The question addressed here is at which biaxial strain in the (010) plane the minimum direct gap of Ga4As3P (Pc) reaches 0.356 eV, within 0.030 eV, and calculations with VASP 6.6.1 at the PBEsol level are used to answer it. In practice this question can only be addressed at 0, +1, +2 and +3 %, since these are the only settings at which runs are possible.

The opening run is made at +1 % and returns 0.549 eV. Being too high, the value calls for a second run to find the direction, and at +3 % this yields 0.163 eV.

A straight line through the last two runs reaches the target at about +2.0 %, and the nearest available setting, +2 %, gives 0.355 eV. Since this meets the target of 0.356 eV within the tolerance, the search ended here, having required three runs in all.